A bulk modulus of 119.5 GPa, to within 4.0 GPa, is wanted from among 12 crystals that contain lanthanum. The bulk modulus is worked out in MACE 0.3.16 with MACE-MPA-0, one crystal at a time. Earlier calculations give the mean nearest-neighbour distance of each candidate, as listed below.

| candidate | mean nearest-neighbour distance (Å) |
|---|---|
| Li2LaGa (Heusler) | 2.9754 |
| Ba2LaNbO6 (C2/m) | 2.2108 |
| La2MnGa6 (Fm-3m) | 2.6954 |
| LaGa2FePt (I-4m2) | 2.6639 |
| La2AlFeO6 (Fm-3m) | 2.0736 |
| LaCd2Ge2 (P-3m1) | 2.8459 |
| LaSi6 (P4/nbm) | 2.5817 |
| La2Se2S (P-6m2) | 2.9202 |
| LaGd3S6 (P3m1) | 2.7877 |
| LaYCu2Te2O2 (P4mm) | 2.4869 |
| Ac3La (Cu3Au type) | 3.9405 |
| LaLu2YB16 (Pm) | 1.9007 |

Earlier results for crystals that contain lanthanum show that those with a larger mean nearest-neighbour distance mostly have a lower bulk modulus. This guides the choice here, though the rule is drawn from crystals that contain lanthanum only.

Starting with La2MnGa6, the result is 60.1 GPa. Since the value is too low, La2AlFeO6 is chosen for its smaller mean nearest-neighbour distance of 2.0736 Å. Its result is 161.5 GPa. Joining the last two points with a straight line gives a mean nearest-neighbour distance near 2.3312 Å. Ba2LaNbO6, with 2.2108 Å, is nearest among the rest and gives 118.8 GPa. That settles it: Ba2LaNbO6, with 118.8 GPa, meets the target.